The task is to find, among 9 crystals that contain lanthanum, a crystal whose band gap is 1.81 eV to within 0.10 eV. I run LDA calculations in VASP for one candidate after another.

From earlier calculations I already know the formation energy of each candidate:

| candidate | structure | formation energy (eV/atom) |
|---|---|---|
| La2ZnGaAg4 | R-3m | −0.21 |
| LaMg2TaO6 | C2/m | −3.20 |
| LaZn3As2P | P-6m2 | −0.22 |
| KLaSn2O6 | P4/mmm | −2.52 |
| LaIn3 | Cu3Au type | −0.54 |
| LaLu2YO6 | P-3m1 | −3.85 |
| LaYTaNbO8 | C2 | −3.60 |
| SrLa | CsCl type | 0.25 |
| La2I3Cl3 | Amm2 | −2.25 |

I choose the next candidate using a trend from earlier results: in crystals that contain lanthanum, a higher formation energy mostly comes with a smaller band gap.

My first calculation is for LaYTaNbO8, and it gives 3.75 eV. Too high, so the next candidate should have a higher formation energy. I pick La2I3Cl3, with −2.25 eV/atom, which gives 1.72 eV. So this is the crystal the search was after, and I stop here.